At what thickness of a film with (110) faces does the density of states near the Fermi level of YAu (CsCl type) reach 0.801 states/eV per atom, within 0.010 states/eV per atom? This is determined by calculations with PBE in VASP. Runs may be made at 5.1, 7.6, 10.2 and 12.7 Å. No other settings are possible.

The initial run at 12.7 Å gives a value of 0.731 states/eV per atom.

Since the first run was made at an extreme setting and returned a value that was too low, the search can continue in one direction only. The next run used 10.2 Å and gave 0.797 states/eV per atom.

The target is 0.801 states/eV per atom, and this result falls within the tolerance. The search ends after two runs.